## Finding the right biaxial strain in the (0001) plane for the density of Zn4SeS3 (P3m1)

This search looks for the biaxial strain in the (0001) plane that gives Zn4SeS3 (P3m1) a density of 4.50 g/cm³, within 0.01 g/cm³. Each run is a calculation with PBEsol in VASP. Runs were possible at a fixed set of values, namely 0, +0.5, +1 and +1.5 %.

The first run, at 0 %, gives 4.53 g/cm³.

So far the value is too high. Physics tells us that stretching a crystal usually lowers its density. That points the search toward +0.5 %. The run there gives 4.50 g/cm³. It lies within the tolerance of the target. No further run is needed.